Calculations with SevenNet-0 in SevenNet 0.13.0 are used to find at which biaxial strain in the (001) plane the volume per atom of TaCo5IrMo (Amm2) comes to 12.68 Å³, within 0.02 Å³. Runs could be performed at 0, +1, +2 and +3 % and at no other settings.

The first run, at 0 %, gives 12.34 Å³. Here the value was too low, and stretching a crystal usually gives it more volume. The next setting chosen on that basis was +1 %, giving 12.45 Å³. On a straight line through the two latest results, the target falls at about +3.1 %, and the run at +3 %, the nearest available setting, gives 12.67 Å³. Since this is within the tolerance of the target value, the search was complete after three runs.